Finding the biaxial strain in the (0001) plane that gives Al2GaN3 (P3m1) the wanted longitudinal speed of sound

What we want is the biaxial strain in the (0001) plane at which Al2GaN3 (P3m1) has a longitudinal speed of sound of 9.35 km/s, give or take 0.01 km/s. To find it, we run PBEsol calculations in Quantum ESPRESSO 7.5. Our options for the calculation are -3, -2, -1 and 0 %. Any answer has to be one of these.

We start at −2 % and get 9.26 km/s. This falls short of the target. One result alone doesn't tell us which way to go, so a second run at −1 % follows and gives 9.17 km/s.

A linear estimate from the last two runs points to about −3.0 %. Taking the nearest available setting, −3 %, we get 9.35 km/s. So we are within the tolerance of the target and can stop here.